## Target lattice parameter a for BeSe (zinc blende): search over share of Se replaced by I

This search targets a lattice parameter a of 5.1884 Å, within 0.0040 Å, for BeSe (zinc blende), varying the share of Se replaced by I. All runs use r2SCAN in VASP. Calculations are available only at the following settings: 0, 3.7, 6.25 and 12.5 %.

Starting at 6.25 %, the calculation returns 5.2022 Å.

Too high so far. The direction cannot be inferred from a single run, so the next run is at 3.7 %, with a result of 5.1863 Å.

This meets the target within the tolerance. In total, two runs were needed.

An interpolation between runs places exactly 5.1884 Å at about 4.04 %.